We have 11 crystals of space group P2/c and want the one whose shear modulus is 163 GPa, give or take 5 GPa. Each candidate is calculated separately with SevenNet-l3i5 in SevenNet. From earlier calculations we already know the volume per atom of each candidate:

```
candidate  volume per atom (Å³)
Ta3NbC4                  11.301
Mg2SO4                   15.713
TiTaV2C4                  9.887
YNbO4                    12.671
TaNb2In                  19.784
AlGaCu2O4                10.764
NbAlO4                   10.416
SnSiO3                   13.995
Pb4SeS3                  27.849
NbGaO4                   11.090
GaInAg2O4                13.947
```

For crystals of space group P2/c, previous results suggest that the volume per atom and the shear modulus tend to move in opposite directions. So a candidate with a larger volume per atom is likely to have a lower shear modulus.

First up is NbGaO4, with a shear modulus of 62 GPa. We are below the target, so I chose NbAlO4, which has a smaller volume per atom (10.416 Å³). The calculation gives 68 GPa. To bring the value up, the next candidate needs a smaller volume per atom. That is TiTaV2C4, with 9.887 Å³, which gives 160 GPa. So this crystal is the one, found after three runs.